**Searching films with (10-10) faces for a target surface energy**

We search 12 films with (10-10) faces for one with a surface energy of 1.47 J/m² within 0.10 J/m², calculating the surface energy with PET-OMat-S in UPET 0.3.1 for one candidate at a time.

The table below lists the mean nearest-neighbour distance of each candidate from earlier calculations.

```
candidate        crystal structure    film  mean nearest-neighbour distance (Å)
NiCu(10-10)                   R-3m   5.7 Å                                 2.44
AcN(10-10)                wurtzite  14.7 Å                                 2.46
Hf(10-10)                      hcp   8.2 Å                                 3.07
FeCo8Ni3(10-10)              P-31m   7.4 Å                                 2.40
Al2Ru(10-10)             CdI2 type  19.8 Å                                 2.54
TiMoC2(10-10)                 R-3m   5.3 Å                                 1.99
Zr2VN3(10-10)                P-3m1   8.1 Å                                 2.09
CoRh(10-10)              NiAs type   4.5 Å                                 2.47
K5AuSb2(10-10)                R-3m   6.9 Å                                 3.12
GeSn(10-10)              NiAs type  14.2 Å                                 2.90
RbMnBr3(10-10)            P6_3/mmc  13.2 Å                                 2.88
Ta2NbC3(10-10)               P-3m1  13.7 Å                                 2.14
```

Among films with (10-10) faces, a larger mean nearest-neighbour distance mostly goes with a lower surface energy in earlier results. We use this trend to choose the next candidate. The search begins with Ta2NbC3(10-10), which yields 3.05 J/m². This is too high, so we turn to a crystal with a larger mean nearest-neighbour distance: Al2Ru(10-10), with 2.54 Å, gives 1.52 J/m². The result identifies this crystal as the one sought.